The target is a density of 8.424 g/cm³ for BaPb3O4 (I4mm), with a tolerance of 0.005 g/cm³. Runs with PBEsol in the unnamed code are made at different values of the strain along [100] under uniaxial stress until it is met. Calculations are available only at -0.75, 0, +0.75 and +1.5 %.

The first setting tried is 0 %. It gives 8.359 g/cm³. The value so far falls short of the target. To find the direction, a second run is made at +0.75 %, which gives 8.389 g/cm³.

A straight line through the last two runs reaches the target at about +1.63 %. The nearest available setting is +1.5 %, which gives 8.424 g/cm³. This lies within the tolerance of the target, and the search ends.